**Finding the pressure that gives LiH3CO3 (Pna2_1) the wanted band gap**

Here we search for the pressure that gives LiH3CO3 (Pna2_1) a band gap of 5.254 eV, within 0.009 eV. Each run is a calculation with PBE in VASP. Before these calculations, the crystal structures had been relaxed with a different method, r2SCAN+D3(BJ). We can only run the calculations at the following settings: 0, 1, 2 and 4 GPa. Values in between are not available.

At 0 GPa, the first calculation gives 5.301 eV.

Here is what we know so far: the first run used the end of the range, and its value is too high. The remaining settings all lie on one side of it. Trying 1 GPa next, we get 5.258 eV. So the answer is 1 GPa, where the value is 5.258 eV. That took two runs in all.